# A target band gap among crystals of three elements

The aim here is to find, among 9 crystals of three elements, one with a band gap of 0.46 eV to within 0.10 eV. Each candidate is calculated in turn using r2SCAN+D4 in VASP. The crystal structures had been relaxed beforehand with PBEsol. The candidates and their known mean atomic mass are as follows.

| candidate | structure | mean atomic mass (u) |
|---|---|---|
| Hg4TeS3 | I-42m | 128.3 |
| La2MgO4 | I4/mmm | 52.3 |
| GaInN2 | P4/mmm | 53.1 |
| SrCu2Sb2 | P4/nmm | 91.6 |
| Cd3Te3O10 | P2_1 | 55.0 |
| GaAlN2 | R-3m | 31.2 |
| Ga2SeS2 | Cc | 56.5 |
| CsLi3F4 | Pm-3m | 28.7 |
| GaIn3N4 | P6_3mc | 58.8 |

Earlier work on crystals of three elements suggests a helpful rule for them: where the mean atomic mass is higher, the band gap is mostly smaller. This guides the choice.

1. The search opens with Ga2SeS2, and its band gap is 1.59 eV.
2. The last result is too high, which points to a crystal with a higher mean atomic mass. For SrCu2Sb2, with 91.6 u, we get 0.00 eV.
3. The value falls short, so we move to GaIn3N4, with a lower mean atomic mass of 58.8 u, and obtain 0.45 eV.

So this crystal is the one sought, found in three runs.